Our search covers 11 crystals of space group P2_1/c that contain selenium. The target is a density of 5.90 g/cm³ with a tolerance of 0.20 g/cm³. Each step is one calculation with r2SCAN in the unnamed code.

Each candidate comes with a known mean atomic mass, as listed here.

```
candidate	mean atomic mass (u)
PdPtSe4	103
ZrSe2	83
TiSe2	69
RbSeCF3	39
RuPSe	70
Li2SeO4	22
IrSnSe	130
HfSe2	112
FeAsSe	70
NbVSe4	77
TaInSe2S2	86
```

A trend from earlier results guides the choice. Among crystals of space group P2_1/c that contain selenium, those whose mean atomic mass is higher mostly have a density that is higher. The first candidate is IrSnSe, which gives 10.59 g/cm³. Too high. To bring the value down, we move to a lower mean atomic mass. The next candidate is TiSe2 with 69 u, and it gives 5.42 g/cm³. From the last two points, a straight line gives a mean atomic mass of about 75 u for the target. We pick NbVSe4, whose mean atomic mass of 77 u is nearest, and obtain 5.96 g/cm³. That value is near enough to the target, and we stop here with this crystal.